For Al4GeC2 (R3m), the change in volume per atom is to reach -12.03 %, within 0.40 %. The pressure needed for this is found with LDA calculations in Quantum ESPRESSO 7.5. The calculations cover only the settings 4, 8, 12 and 16 GPa.

At 8 GPa, the first run gives -7.60 %. This lies above the target. To find the direction, a second run is made at 16 GPa. The result is -12.18 %.

This lies close enough to the target of -12.03 %. The search stops after two runs. By interpolation between the runs, -12.03 % itself would lie at about 15.74 GPa.